At which pressure does the lattice parameter a of SrHfAl2O6 (P4/mmm) reach 3.676 Å, within 0.004 Å? Calculations with PET-OMAD-S in UPET 0.3.1 answer this. Only the settings 0, 5, 10 and 15 GPa are available for runs.

The search begins at 5 GPa, with a result of 3.646 Å.

The value so far is too low. It is known that pressure usually shortens the lattice parameters. The next run therefore used 0 GPa and gave 3.674 Å. This meets the target of 3.676 Å within the tolerance. The search ends after two runs.